### A target maximum zone-centre phonon frequency without LO shift among crystals of space group C2/m

Among 13 crystals of space group C2/m, which one has a maximum zone-centre phonon frequency without LO shift of 257.00 cm⁻¹, within 20.00 cm⁻¹? We calculate the maximum zone-centre phonon frequency without LO shift one candidate at a time with PBEsol in the unnamed code.

Earlier calculations provide the mean nearest-neighbour distance for all of the candidates, collected in this table:

| candidate | mean nearest-neighbour distance (Å) |
|---|---|
| Ti3Pb2O8 | 1.9970 |
| CrWSi4 | 2.5240 |
| Al2CoRh | 2.4932 |
| Ga3InN4 | 2.0896 |
| HfSn3O8 | 2.0650 |
| Ta8Nb2C5 | 2.1766 |
| Zr3Hf2N5 | 2.2467 |
| CdSbS2Br | 2.5860 |
| Y2ScCu3O6 | 1.9066 |
| Sr2Nb2O7 | 1.9611 |
| Ga4Ru3 | 2.5139 |
| W6Mo | 2.7243 |
| Sr2MgB2Se6 | 2.2182 |

For crystals of space group C2/m, earlier results show that the mean nearest-neighbour distance and the maximum zone-centre phonon frequency without LO shift mostly move in opposite directions, with a larger mean nearest-neighbour distance going along with a lower maximum zone-centre phonon frequency without LO shift, and that guides the search. Our first pick is CdSbS2Br. It comes out at 308.81 cm⁻¹. We're above the target, so we pick W6Mo, whose mean nearest-neighbour distance of 2.7243 Å is larger. That gives 240.82 cm⁻¹. With that result, close to 257.00 cm⁻¹, this crystal is the one the search was looking for.